### Target mean nearest-neighbour distance for GeSb2Te4 (R-3m) and the biaxial strain in the (0001) plane that yields it

Search for GeSb2Te4 (R-3m): at what biaxial strain in the (0001) plane is the mean nearest-neighbour distance equal to 3.0708 Å, within 0.0020 Å? Each run is a PET-OMat-S calculation in UPET 0.3.1. Runs are available only at 0, +1.5, +3 and +4.5 %.

Starting at 0 % gives 3.0359 Å. The value so far is too low. Since stretching a crystal usually moves its atoms apart, the next setting is +1.5 %. It gives 3.0504 Å. By a straight line through the last two results, the target lies near +3.6 %. So the next run is at +3 %. It gives 3.0660 Å. The value moved the right way, not far enough. Going on to +4.5 % gives 3.0749 Å. Settings +3 % and +4.5 % bracket the target of 3.0708 Å. Both miss the tolerance. +4.5 % comes closest, with 3.0749 Å. The target would be reached at about +3.8 % on a straight line between them.